This search varies the pressure for Mg2Sn (antifluorite). The target mean nearest-neighbour distance is 2.879 Å, within 0.003 Å. Each run is a calculation with PBEsol in VASP. The available settings are 0, 1, 2 and 3 GPa. No other setting can be run.

Start at 0 GPa. The run gives 2.919 Å. The value is too high. We know that pressure usually brings the atoms closer together. So we move to 1 GPa. The result is 2.898 Å. Drawing a straight line through the last two results points to about 1.9 GPa. The next run is at 2 GPa, the nearest possible. It gives 2.879 Å. This is within the tolerance. The search ends.